## Setting the effective hole mass of Mg4Zn3O7 (R-3m) by adjusting the biaxial strain in the (0001) plane

The target is an effective hole mass of 1.360 mₑ for Mg4Zn3O7 (R-3m), with a tolerance of 0.004 mₑ, and the setting to be varied is the biaxial strain in the (0001) plane. The calculations are done with r2SCAN in the unnamed plane-wave code. The calculations are possible at the settings -1.2, 0, +1.2 and +2.4 % and at no others.

The first calculation, at 0 %, gives 1.296 mₑ. The value lies below the target. Since one run alone does not indicate the direction to take, a second calculation is done at +1.2 %, which gives 1.325 mₑ. A linear estimate from the last two points puts the target at roughly +2.6 %. The next run is therefore made at +2.4 %, the nearest available setting, and gives 1.357 mₑ. This result lies close enough to the target, so no further runs are needed.